**Finding the biaxial strain in the (001) plane that gives Si2GeN4 (Pm) the wanted strain normal to the plane**

For Si2GeN4 (Pm), I look for the biaxial strain in the (001) plane that brings the strain normal to the plane to -1.023 %, with a tolerance of 0.200 %. Each run is a PET-OMat-S calculation in UPET 0.3.1. I can only run the calculation at the following settings: -2.4, -1.2, +1.2 and +2.4 %.

A run at -1.2 % comes first, and it yields 0.888 %.

My result is too high at this point. Since a crystal that is stretched in a plane usually gets thinner across it, the next setting should be +2.4 %. It gives -1.784 %.

Fitting a straight line through the two latest runs, I estimate +1.4 %. At +1.2 %, the closest setting available, the value is -0.896 %.

With this I have reached -1.023 % within the tolerance, after three runs in all.